The question here is at which biaxial strain in the (0001) plane the volume per atom of HfB2 (P6/mmm) comes to 10.259 Å³, to within 0.020 Å³. Calculations with MACE-MPA-0 in MACE 0.3.16 are used to find it. Only the following settings can be computed: 0, +0.8, +1.6 and +2.4 %.

We start with 0 % and obtain 9.985 Å³.

The result is too low. Physics helps with the next choice here: stretching a crystal usually gives it more volume. Following this, we move to +1.6 %, which gives 10.210 Å³.

Since the last step went the right way without going far enough, we take +2.4 %, further along. It yields 10.325 Å³.

Since the neighbouring settings +1.6 % and +2.4 % give results on either side of the target of 10.259 Å³, and both fall outside the tolerance, the search cannot succeed with the settings available. The nearer result belongs to +1.6 %, at 10.210 Å³. Linear interpolation between the two suggests a setting of about +1.94 %.